Which of 11 films that contain platinum has a net spin moment per atom of 1.074 μB, within 0.040 μB? To answer this, we calculate the net spin moment per atom with LDA in VASP 6.6.1, one candidate at a time. The table below lists the density of states near the Fermi level of each candidate, taken from earlier calculations.

| candidate | crystal structure | film | DOS within 0.2 eV of the Fermi level (states/eV per atom) |
|---|---|---|---|
| Mn5Ga3Pt2(110) | – | 9 Å, Pt at the surface | 0.7 |
| FeNi2Pt(110) | Pmmm | 4.1 Å | 1.1 |
| Fe2CoNi2Pt(100) | – | 12 Å, Pt at the surface | 1.3 |
| Co2NiPt3(11-20) | – | 8 Å, Ni at the surface | 1.5 |
| Fe2Co3Pt(110) | – | 12 Å, Pt at the surface | 1.0 |
| CoPt(11-20) | R-3m | 9.3 Å | 1.3 |
| NiPt(11-20) | R-3m | 9.3 Å | 1.7 |
| FeCo2Pt3(11-20) | – | 8 Å, Fe at the surface | 1.3 |
| Ni6Pt(100) | C2/m | 5.0 Å | 1.9 |
| FeCo2Pt(010) | C2/m | 5.2 Å | 1.2 |
| Ni2Pt(100) | I4/mmm | 5.3 Å | 2.0 |

For films that contain platinum, a higher density of states near the Fermi level has mostly gone together with a smaller net spin moment per atom in earlier results. We use this to decide which candidate to try. First we calculate Co2NiPt3(11-20) and obtain 0.906 μB. Below the target: a lower density of states near the Fermi level is needed, and CoPt(11-20), at 1.3 states/eV per atom, gives 1.078 μB. Since the result lies within the tolerance of the target, this is the crystal we were searching for.